### Tuning the mean nearest-neighbour distance of FeSbO2F2 (C2/c) by adjusting the biaxial strain in the (001) plane

The aim here is to find the biaxial strain in the (001) plane at which FeSbO2F2 (C2/c) has a mean nearest-neighbour distance of 1.979 Å, give or take 0.002 Å, using calculations with r2SCAN in VASP 6.6.1. Only certain settings are open to the calculations here, namely -1.6, -0.8, 0, +0.8 and +1.6 %.

We begin at −0.8 %, which yields 1.957 Å.
Because stretching a crystal usually moves its atoms apart, a value that is too low points towards +0.8 %. Running that setting yields 1.972 Å.
A linear estimate from the last two runs points to roughly +1.55 %, so the next run is at +1.6 %, the nearest available, giving 1.980 Å.
That lies within the tolerance, and no further runs are needed.